### Selecting among films with (11-20) faces by electron affinity

The search looks among 11 films with (11-20) faces for one with an electron affinity of 4.00 eV, within 0.07 eV. Candidates are calculated one by one with PBEsol in GPAW 26.7.0.

For each candidate, the mean nearest-neighbour distance is known from earlier calculations:

| candidate | crystal structure | film | mean nearest-neighbour distance (Å) |
|---|---|---|---|
| Al2BiAs(11-20) | P3m1 | 6.4 Å | 2.5206 |
| B2SbAs(11-20) | R3m | 7.1 Å | 2.0828 |
| Zn4Te2SeS(11-20) | P3m1 | 8.2 Å | 2.4154 |
| MgGeSe3(11-20) | R3c | 6.6 Å | 2.3788 |
| Sn2TeS(11-20) | R-3m | 8.5 Å | 2.7190 |
| BaPbS2(11-20) | R-3m | 4.3 Å | 2.7300 |
| Ge2SnSe2S(11-20) | P3m1 | 7.9 Å | 2.5424 |
| CaMgTe2(11-20) | P3m1 | 11.8 Å | 2.8223 |
| InSb(11-20) | wurtzite | 4.6 Å | 2.7684 |
| Mg2AsI(11-20) | R3m | 11.0 Å | 2.5872 |
| NbGaC2(11-20) | P-3m1 | 3.5 Å | 1.9965 |

Among films with (11-20) faces, a larger mean nearest-neighbour distance has mostly gone with a smaller electron affinity in earlier results. The search uses this to pick the next candidate.

1. For Al2BiAs(11-20), the first candidate, the electron affinity comes out as 4.50 eV.
2. The target lies below this value, so Sn2TeS(11-20), at a larger mean nearest-neighbour distance of 2.7190 Å, is calculated next: 3.91 eV.
3. Too low, so the search moves to a smaller mean nearest-neighbour distance. Mg2AsI(11-20), with 2.5872 Å, gives 3.75 eV.
4. Against expectation, Mg2AsI(11-20) gives a value further from the target. The mean nearest-neighbour distance is not the whole story, and further candidates follow. Since the value is below the target, Ge2SnSe2S(11-20) is chosen for its smaller mean nearest-neighbour distance of 2.5424 Å. Its result is 4.02 eV.

This crystal satisfies the target, and no further candidates are needed.